At which biaxial strain in the (001) plane does the maximum zone-centre phonon frequency without LO shift of TiO2 (P4_2/mnm) come to 853 cm⁻¹, within 3 cm⁻¹? This was determined from PBEsol calculations in GPAW. It should be kept in mind that calculations are possible at -3, -2, -1 and 0 % and at no other settings.

Starting at 0 %, the result is 797 cm⁻¹. -1 % was taken next, giving 815 cm⁻¹. This follows because the first run, made at an extreme setting, was too low, so only settings on one side were left.

A straight line through the last two runs reaches the target at about -3.1 %. The nearest available setting is -3 %, which gives 853 cm⁻¹. The result is close enough to the target of 853 cm⁻¹, and three runs were needed in total.

The table below lists every run mentioned above, in the sequence in which the runs were made.

| strain (%) | max. phonon at Γ, no LO shift (cm⁻¹) |
|---|---|
| 0 | 797 |
| -1 | 815 |
| -3 | 853 |